For TiW (Cmmm), the question is which share of Ti replaced by Hf yields a lattice parameter a of 3.1163 Å within 0.0010 Å. Calculations with LDA, carried out in VASP 6.6.1, provide the answer. Calculations are available only at the following settings: 0, 6.25, 12.5 and 25 %.

We begin at 25 %, where the calculation yields 3.1391 Å. With the extreme setting already giving too high a value, the search can only proceed in one direction. The next run therefore uses 6.25 %, and the value it gives is 3.1205 Å. Fitting a straight line to the last two results gives an estimate of about 2.0 %. The nearest available choice is 0 %, where the calculation returns 3.1166 Å. This meets the target of 3.1163 Å within the tolerance, which concludes the search after three runs.